## Search among films with (010) faces that contain selenium for a specified ionisation energy

Which of 9 films with (010) faces that contain selenium has an ionisation energy of 5.46 eV, within 0.02 eV? To answer this, candidates are calculated one after another using r2SCAN in the unnamed code. Each structure had already been relaxed with PBE, and these calculations were performed on the resulting geometries.

The candidates and their band gap, as obtained in earlier calculations, are tabulated below.

| candidate | crystal structure | film | band gap (eV) |
|---|---|---|---|
| CdHg4TeSe4(010) | Imm2 | 9.0 Å | 0.786 |
| K2Au2GeSe4(010) | Fddd | 14.0 Å | 1.719 |
| Nb2Se3(010) | P2_1/m | 5.2 Å | 0.415 |
| Cd5Te4Se(010) | R3m | 9.3 Å | 1.728 |
| K6Au6Ge3Te4Se8(010) | – | 10 Å, Te at the surface | 1.557 |
| Zn4Te2SeS(010) | Cm | 10.4 Å | 2.229 |
| K6Au6Ge3Se8S4(010) | – | 10 Å, S at the surface | 1.830 |
| ZnCd3Se2S2(010) | Cm | 10.4 Å | 1.871 |
| Cd2HgTe2Se(010) | Imm2 | 4.6 Å | 1.789 |

In earlier work on films with (010) faces that contain selenium, those with a larger band gap were mostly found to have a higher ionisation energy. Candidates are picked with this in mind.

Starting with Zn4Te2SeS(010) gives an ionisation energy of 5.75 eV. The result lies above the target. The next choice, Cd5Te4Se(010), has a smaller band gap of 1.728 eV and gives 5.66 eV. A straight line through the two most recent results gives an estimated band gap of 0.615 eV for the target. CdHg4TeSe4(010), whose band gap of 0.786 eV is the nearest available, gives 5.47 eV. This is the crystal that was sought, and the search ends here.